Finding the biaxial strain in the (001) plane that gives NiGe2 (Cmce) a target mean nearest-neighbour distance

For NiGe2 (Cmce), the mean nearest-neighbour distance should come to 2.5033 Å, within 0.0020 Å. Calculations with vdW-DF-cx in SIESTA determine the biaxial strain in the (001) plane needed. Calculations are available only at the following settings: -2, -1, 0, +1 and +2 %.

We start at +2 % and obtain 2.5154 Å. So far the result is too high. It is known that stretching a crystal usually moves its atoms apart. The search therefore continues with +1 % and obtains 2.5094 Å. From the last two runs, a linear estimate gives about 0.0 %. The closest available setting, 0 %, yields 2.4992 Å. No setting meets the tolerance. The target of 2.5033 Å lies between the results for the neighbouring settings 0 % and +1 %, but neither is close enough. The nearer one is 0 %, with 2.4992 Å. A straight line between the two results reaches the target at about +0.4 %.